Finding the biaxial strain in the (100) plane at which Mo4Se3S5 (Cm) reaches a target volume per atom

At which biaxial strain in the (100) plane does the volume per atom of Mo4Se3S5 (Cm) reach 17.09 Å³, within 0.05 Å³? Runs with PBE+D3(BJ) in VASP answer this. Only the settings -3.6, -2.4, -1.2 and 0 % are available for calculation, and no values in between can be run.

At 0 %, the first calculation gives 18.15 Å³. It is known that stretching a crystal usually gives it more volume. Because the current value is too high, the next run used -1.2 % and obtained 17.80 Å³.

The last two runs, joined by a straight line, point to about -3.6 %. At -3.6 %, the nearest available setting, the result is 17.10 Å³. That result is within the tolerance, and the search stops after three runs.

For reference, the runs described so far are listed below in the order of their execution.

| strain (%) | volume per atom (Å³) |
|---|---|
| 0 | 18.15 |
| -1.2 | 17.80 |
| -3.6 | 17.10 |